The question is which of 11 crystals of four elements reaches a longitudinal speed of sound of 3.37 km/s, to within 0.10 km/s. Each candidate is calculated separately with PET-OMat-S, using UPET.

For every candidate, the mean atomic mass is already known. It is listed in the table below.

```
candidate,structure,mean atomic mass (u)
Al6Sb3As2P,Pm,59.0
ZnInAsTe,R3m,95.7
AlGa2P2N,Imm2,40.4
Li4SiGeSe6,Cm,50.2
PtRuSiGe,Pm,99.2
Ba2MnMoO6,Fm-3m,52.2
AlGaAg2Te4,I-4,102.9
MnCoPt2B2,Cm,87.6
Mg3Cu3SeS5,P3m1,41.9
ZrHf2TaN4,Cmmm,85.6
ScAlGa2N4,Pm,33.4
```

To decide which candidate to try, we use what is known about crystals of four elements. Earlier results show that those with a higher mean atomic mass mostly have a lower longitudinal speed of sound.

Candidate 1 is MnCoPt2B2, with a calculated longitudinal speed of sound of 4.03 km/s.

The value exceeds the target, so a crystal with a higher mean atomic mass comes next. For PtRuSiGe, with 99.2 u, the result is 5.06 km/s.

PtRuSiGe gives a result further from the target, although the rule of thumb suggested otherwise. Other factors besides the mean atomic mass play a role. The search continues. To lower the result, we choose a higher mean atomic mass. The candidate AlGaAg2Te4 (102.9 u) gives 3.41 km/s.

This matches the target of 3.37 km/s within the tolerance, so this crystal is the one we are looking for.